**Tuning the effective electron mass of GePbO2 (Cm) by pressure**

Using VASP 6.6.1 with rev-vdW-DF2, we searched for the pressure that brought the effective electron mass of GePbO2 (Cm) to 0.445 mₑ, within a tolerance of 0.008 mₑ. Only the settings 0, 2, 4 and 8 GPa were available for the calculations.

We started at 0 GPa and obtained 0.504 mₑ.

With the first result too high at an end of the available range, all remaining candidates lay on a single side. 4 GPa was tried next and gave 0.380 mₑ.

A linear estimate based on the last two runs gave about 1.9 GPa, and the next calculation was made at the nearest setting, 2 GPa. It gave 0.439 mₑ.

The search concluded at 2 GPa, where the result of 0.439 mₑ met the target, after three runs.